## Matching a prescribed substitution energy within a set of rhenium-doped crystals

Which of 14 rhenium-doped crystals has a substitution energy of −1.74 eV, within 0.30 eV, is settled here by calculating the candidates one after another with HSE06 in the unnamed plane-wave code.

Listed in the following table is the distance to the site's neighbours of each candidate, as obtained in earlier calculations.

```
candidate	crystal structure	defect	mean distance to neighbours (Å)
SiO2	P4_2/mnm	Re-doped, cell of 48 atoms	1.9391
MoN	P6_3mc	Re-doped, cell of 32 atoms	2.1494
NbN	NiAs type	Re-doped, cell of 36 atoms	2.1400
Nb3Mo13	Pm-3m	Re-doped, cell of 32 atoms	2.7202
GeTe	R3m	Re-doped, cell of 54 atoms	2.7746
W2B	I4/mcm	Re-doped, cell of 24 atoms	2.7458
Mn2Al	I4/mmm	Re-doped, cell of 27 atoms	2.4668
MoP	WC type	Re-doped, cell of 36 atoms	2.4303
Pd	fcc	Re-doped, cell of 27 atoms	2.6985
SnS	Pnma	Re-doped, cell of 32 atoms	2.3782
AlRu	CsCl type	Re-doped, cell of 32 atoms	2.5525
PtSi	Pnma	Re-doped, cell of 32 atoms	2.6382
ZrO2	P4_2/nmc	Re-doped, cell of 48 atoms	1.9903
HfN	rock salt	Re-doped, cell of 32 atoms	2.2752
```

For rhenium-doped crystals, earlier results indicate that a larger distance to the site's neighbours usually comes with a lower substitution energy. The search uses this as a guide.

The first candidate is Re-doped MoN, with a substitution energy of 1.32 eV. Too high a result points to a larger distance to the site's neighbours, and Re-doped Mn2Al, at 2.4668 Å, is calculated next, yielding −1.81 eV. This crystal is therefore the one that was sought.